Which of the crystals of space group I-4 has the wanted effective electron mass

Which of 12 crystals of space group I-4 has an effective electron mass of 0.8 mₑ, within 0.1 mₑ? I calculated the effective electron mass for one candidate at a time, using PBEsol in VASP 6.6.1.

Below is the band gap of each candidate, taken from earlier calculations.

```
candidate,band gap (eV)
NaLiAsPN4,3.9
HfSn5N8,0.4
ScSbO4,3.6
CsLaAu4O8,1.3
ZnGaInSe4,1.1
YAlGa2N4,2.0
WMoPb2O8,2.7
TlAsO4,1.7
Al4InSb4P,1.1
TiSnS4,0.9
LuHf2TaO8,3.7
MgAg2SnS4,0.7
```

Earlier results for crystals of space group I-4 point to a rule that holds for most of them: a larger band gap goes with a larger effective electron mass. The candidates were picked on that basis.

The search begins with ScSbO4, whose effective electron mass is 1.6 mₑ. Since the value is too high, the next choice is YAlGa2N4, whose band gap is smaller at 2.0 eV. The result is 0.3 mₑ. The last two results give a linear estimate of about 2.6 eV for the band gap. Among the remaining candidates, WMoPb2O8 is nearest at 2.7 eV. It gives 1.1 mₑ. The search is done and did not find the crystal. Judging from the rule and the three runs made, it should have a band gap between 2.0 eV and 2.7 eV, and none of the candidates not yet tried lies between those values. Of what was computed, WMoPb2O8 came closest at 1.1 mₑ.